This study identifies, by calculation, the biaxial strain in the (001) plane required for the Fermi velocity of InFePN (Pmm2) to equal 3.58 ×10⁵ m/s within 0.03 ×10⁵ m/s. All runs use rev-vdW-DF2 as implemented in Quantum ESPRESSO 7.5. Prior to these calculations, all structures were relaxed using PBEsol. No settings other than -1.5, 0, +1.5 and +3 % were included in the calculations.

At 0 %, the first run returns 3.79 ×10⁵ m/s. With the result too high and only one point available, the trend cannot be inferred, so we also calculate at +3 %, obtaining 3.35 ×10⁵ m/s.

A linear estimate based on the last two runs places the target near +1.4 %. The closest setting available is +1.5 %, which yields 3.57 ×10⁵ m/s. As this matches 3.58 ×10⁵ m/s within the tolerance, the procedure is complete after three runs.